This search fixes the pressure for which AlGa5PN5 (P3m1) reaches a lattice parameter a of 3.231 Å, give or take 0.005 Å. Calculations: PBEsol, VASP. The setup allows runs at 0, 4, 8 and 16 GPa and at no other settings.

Starting point 16 GPa. Result: 3.164 Å. The value so far is too low. Since pressure usually shortens the lattice parameters, the next run moves to 4 GPa, which gives 3.232 Å. This is within the tolerance, so the search stops here. For exactly 3.231 Å, interpolation between runs suggests about 4.18 GPa.